For WMoN2 (P-3m1), the strain along [0001] under uniaxial stress is sought at which the Fermi velocity equals 6.96 ×10⁵ m/s to within 0.01 ×10⁵ m/s. The calculations employ optB88-vdW and were run in SIESTA 5.4.2. The available settings are limited to -1, -0.5, 0, +0.5 and +1 %, and calculations at intermediate values are not possible.

The initial run was made at -0.5 % and produced 7.04 ×10⁵ m/s.

To determine the direction of change, given that the value is too high, a second run was made at -1 %. It produced 7.07 ×10⁵ m/s.

A straight line through the last two runs reaches the target at about +0.83 %. The nearest available setting is +1 %, which gave 6.92 ×10⁵ m/s.

On a straight-line estimate through the last two results, the target lies at about +0.47 %. The next run was therefore made at +0.5 %, the nearest possible setting, and gave 6.96 ×10⁵ m/s.

The search is therefore complete: +0.5 % gives 6.96 ×10⁵ m/s, which meets the target.

The following table records each of these runs in the sequence in which it was performed.

\begin{tabular}{lr}
\hline
strain (\%) & mean Fermi velocity (×10⁵ m/s) \\
\hline
-0.5 & 7.04 \\
-1 & 7.07 \\
1 & 6.92 \\
0.5 & 6.96 \\
\hline
\end{tabular}